This section determines, by PET-OMat-S calculations in UPET 0.3.1, the biaxial strain in the (001) plane for which the volume per atom of K3Na3Cu6As4 (Cm) is 22.498 Å³, within 0.020 Å³. The admissible settings for a run are limited to -2.25, -1.5, -0.75 and 0 %.

Starting at 0 %, the calculation gives 22.831 Å³. At this stage the result was too high. It is known that stretching a crystal usually gives it more volume. Accordingly, the search moved to −0.75 %, where the calculated value was 22.704 Å³. Drawing a straight line through the two latest results gives about −1.97 % for the target. The run is made at −2.25 %, the nearest available setting, and yields 22.500 Å³. As this is within the tolerance of the target value, no further runs were made. The search required three runs.